For In3SbP2 (P3m1), the biaxial strain in the (0001) plane that gives a strain normal to the plane of -0.7 %, within 0.1 %, is sought with PET-OMAD-S calculations in UPET 0.3.1. Only the settings -2, -1, +1 and +2 % are available for runs.

At -2 %, the result is 1.3 %.

So far the result is too high, and a crystal that is stretched in a plane usually gets thinner across it. The search therefore moves to -1 %: 0.6 %.

A straight line through the last two runs reaches the target at about +0.9 %. The nearest available setting, +1 %, gives -0.6 %.

The result lies within tolerance, and the search is complete after three runs.

Table of runs, in order of execution:

| strain (%) | normal strain (%) |
|---|---|
| -2 | 1.3 |
| -1 | 0.6 |
| 1 | -0.6 |